Which of 12 films that contain germanium has an ionisation energy within 0.1 eV of 6.9 eV? Candidates are calculated one by one with MS2 in GPAW. The crystal structures were relaxed with PBEsol before these calculations. The table lists the band gap of each candidate, taken from earlier calculations.

```
candidate        crystal structure                               film  band gap (eV)
Ge3Br(111)                       –  10 Å, H-capped, Br at the surface            0.6
GeTe(100)                        –            12 Å, Ge at the surface            0.4
SiGe(11-20)                   R-3m                    7.9 Å, H-capped            1.6
Ge3Cl(111)                       –  10 Å, H-capped, Cl at the surface            0.7
GeS2(110)                    I-42d                              9.8 Å            2.4
ZnGeN2(010)                 Pna2_1                              9.6 Å            1.8
TiGeO4(001)                 I4_1/a                             10.2 Å            3.0
Si2GeC(11-20)                 P3m1                              3.4 Å            0.1
Ge3SnTe4(010)                   Cm                             10.6 Å            0.4
Si4GeC(11-20)                 P3m1                              3.6 Å            0.7
Al2Ga2GeO8(001)               C2/m                              7.6 Å            1.6
Ge3H(111)                        –   10 Å, H-capped, H at the surface            0.8
```

To steer the search, the trend from earlier results for films that contain germanium is used. Where the band gap is larger, the ionisation energy is mostly higher as well.

The first calculation, for Ge3SnTe4(010), yields an ionisation energy of 4.7 eV. To bring the value up, GeS2(110) is calculated next, with a larger band gap of 2.4 eV. It yields 6.9 eV. With this result the target of 6.9 eV is met, and the search stops after two runs.